For Pt2SnS6 (P-31m) we seek the biaxial strain in the (0001) plane that brings its effective hole mass to 0.71 mₑ, allowing a tolerance of 0.01 mₑ. The calculations are run with PBE+D3(BJ) in VASP. Runs are available at -1, 0, +1 and +2 % only, so the answer must be sought among these settings.

We begin at 0 % and obtain 0.74 mₑ.

This is too high, and a single run cannot tell us which way to go, so a second run is made at +2 %. It gives 0.65 mₑ.

A linear estimate from the last two runs puts the target at roughly +0.7 %. The nearest setting we can use is +1 %, and there the result is 0.70 mₑ.

This meets the target of 0.71 mₑ within the tolerance, and the search ends after three runs.